## Searching crystals that contain hydrogen for a target volume per atom

Here I try to find, out of 12 crystals that contain hydrogen, one whose volume per atom is 8.699 Å³ within 0.300 Å³. Each candidate is calculated separately with PBE in the unnamed plane-wave code.

I already have the mean atomic mass for every candidate, as listed here.

```
candidate	mean atomic mass (u)
BeH2 (P4mm)	4
Ta2H5 (I4/mmm)	52
TaH (I-4m2)	91
HgH2 (Pn-3m)	68
Ta3TeH2 (P-3m1)	112
ZrGaH3 (P6/mmm)	33
Ta2H3 (P4/mbm)	73
In8H (I-4m2)	102
Be2H3 (Fd-3m)	4
HfSbH5 (R-3m)	44
HfH5 (P4mm)	31
MgZrH4 (P4/mmm)	20
```

For crystals that contain hydrogen, a higher mean atomic mass has mostly gone with a larger volume per atom in earlier results, and this guided my choice. Starting with In8H, I obtain a volume per atom of 25.604 Å³. Too high, so next comes BeH2 with a lower mean atomic mass of 4 u, giving 6.798 Å³. A straight line through the last two results puts the target at a mean atomic mass of about 14 u. Of the remaining candidates, MgZrH4 comes nearest (20 u), and it gives 8.876 Å³. With this result, the search is complete. This is the crystal I was after.